**Which thickness of a film with (100) faces gives Sc4InN5 (C2/m) the work function we want**

At what thickness of a film with (100) faces does the work function of Sc4InN5 (C2/m) come to 3.42 eV, to within 0.01 eV? I looked for it with PBEsol, run in VASP 6.6.1. The runs are limited to 4.6, 9.2, 13.8 and 18.4 Å.

I started at 9.2 Å. That gives 3.52 eV. The value is above the target. With a single run the direction is unclear, so I tried 18.4 Å. That gives 3.42 eV. That is within the tolerance, so the search stops here.